# Worked example: searching films with (001) faces for a target ionisation energy

Here is a search problem. Which of these 10 films with (001) faces has an ionisation energy of 5.3 eV to within 0.1 eV? We answer it with CP2K at the PBE+D3 level, one candidate after another. The atomic positions and cell shapes were taken from a relaxation with PBE. From earlier calculations we already know the band gap of every candidate:

```
candidate,crystal structure,film,band gap (eV)
KClO4(001),Pnma,11.2 Å,5.4
Si5Te2O8(001),–,"9 Å, Te at the surface",1.5
SrSnO3(001),Pnma,8.7 Å,1.0
AlPO4(001),P2_1,13.5 Å,4.5
Si5Se2O8(001),–,"9 Å, Se at the surface",2.4
SiGeO4(001),P2_1,21.4 Å,2.6
AgP2(001),P2_1/c,14.5 Å,0.3
SiO2(001),–,"9 Å, O at the surface",3.5
Si5S2O8(001),–,"9 Å, S at the surface",2.8
ZnAs(001),Pbca,11.5 Å,0.6
```

Among films with (001) faces, a larger band gap has mostly gone with a higher ionisation energy in earlier results, which tells us where to look. Our first calculation is for SrSnO3(001), and it gives an ionisation energy of 6.0 eV. That's above the target. Next is AgP2(001), whose band gap is smaller at 0.3 eV, and it gives 5.3 eV. The result is close enough, so the search can stop here with this crystal.